Goal: a lattice parameter c of 5.9635 Å for AlGaBi2 (P-4m2), within 0.0300 Å, by adjusting the share of Bi replaced by As. All runs use PBEsol in VASP 6.6.1. The available settings are 0, 25, 50, 75 and 100 %. I cannot run the calculation at any other value.

My first run is at 100 % and gives 5.6693 Å.

Run one was made at the extreme setting and fell short of the target. With the remaining settings all on one side, 75 % came next. Its result was 5.8176 Å.

A straight line through the last two runs reaches the target at about 50 %. The nearest available setting is 50 %, which gives 5.9557 Å.

This result is close enough to the target of 5.9635 Å, and I end the search after three runs.